Goal for GaAlAs2 (P3m1): find the biaxial strain in the (0001) plane that gives a band gap of 0.790 eV, to within 0.010 eV. Runs are done in SIESTA 5.4.2 at the PBE level. Runs can be done only at -2.4, -1.6, -0.8 and 0 %.

Run 1, at 0 %, yields 0.643 eV. With the first run at the end of the range and the result too low, the search can only go one way. −1.6 % comes next and gives 0.787 eV. This meets the target of 0.790 eV. Search ends.